The target is a volume per atom of 28.71 Å³ for Ga4InSb4P (R3m), with a tolerance of 0.05 Å³. The biaxial strain in the (10-10) plane is varied between runs, each calculated with PBEsol in VASP. At settings other than 0, +1, +2 and +3 %, no runs could be done.

The search begins at 0 %, where the result is 28.00 Å³. It is known that stretching a crystal usually gives it more volume. With the current value too low, the search therefore moves to +1 %, where the result is 28.35 Å³. By a linear estimate based on the last two runs, the target lies at about +2.0 %. The next run is therefore at +2 %, with the result 28.71 Å³. Since this value satisfies the tolerance, the search terminates after three runs.